The goal is a mean nearest-neighbour distance of 2.133 Å for Ba3Ti2SnO9 (Cmmm), with a tolerance of 0.002 Å, and the setting we vary is the pressure. Each run is a PBE calculation in Quantum ESPRESSO 7.5. The set of possible runs is limited to 0, 2.5, 5 and 10 GPa.

So first we try 0 GPa. That gives 2.171 Å. The current value is too high. It is known that pressure usually brings the atoms closer together. Following that, the next setting is 2.5 GPa, with a result of 2.161 Å. Using a straight line through the two latest runs, we'd expect the target at about 9.5 GPa. We run the nearest setting, 10 GPa, and get 2.133 Å. Since this is within the tolerance of the target value, there is no need for another run.